**Selection of crystals of space group Cm with a given mean nearest-neighbour distance**

Using PBE in VASP, the mean nearest-neighbour distance of 11 crystals of space group Cm is calculated one candidate at a time until one lies within 0.0200 Å of 2.5717 Å.

The table below gives the known mean atomic mass of every candidate.

```json
[
  {"candidate": "NbVWO6", "mean atomic mass (u)": 47},
  {"candidate": "Al3SbAs2", "mean atomic mass (u)": 59},
  {"candidate": "Ta5WC2N4", "mean atomic mass (u)": 97},
  {"candidate": "B5AsP2N2", "mean atomic mass (u)": 22},
  {"candidate": "Si4Ge5Sn", "mean atomic mass (u)": 59},
  {"candidate": "Ge2Sn2Te3Se", "mean atomic mass (u)": 106},
  {"candidate": "AlGaIn4As5P", "mean atomic mass (u)": 80},
  {"candidate": "ScIn3N4", "mean atomic mass (u)": 56},
  {"candidate": "Ta2WMo3C6", "mean atomic mass (u)": 75},
  {"candidate": "Lu4S5O", "mean atomic mass (u)": 88},
  {"candidate": "Mg4CdO5", "mean atomic mass (u)": 29}
]
```

For crystals of space group Cm, earlier results indicate that the mean nearest-neighbour distance is mostly larger where the mean atomic mass is higher. The choice of candidates follows this. The first candidate is Ge2Sn2Te3Se, with a mean nearest-neighbour distance of 2.8525 Å. The result exceeds the target. The next candidate therefore has a lower mean atomic mass: AlGaIn4As5P (80 u), which gives 2.5612 Å. The crystal matches the target value 2.5717 Å within the tolerance, which ends the search.